CdTe (zinc blende): share of Te replaced by S needed for a given Grüneisen parameter

The share of Te replaced by S is sought at which the Grüneisen parameter of CdTe (zinc blende) comes to 0.410, to within 0.008. Runs use PET-OMAD-S with UPET. Calculations are available only at 25, 50, 75 and 100 %.

First run: 75 %, giving 0.506. Since the result exceeds the target and a single run cannot show the direction, 100 % is tried next. The result is 0.406. The result lies within the tolerance, and the search stops here. Interpolation between the runs puts the exact value of 0.410 at about 99.0 %.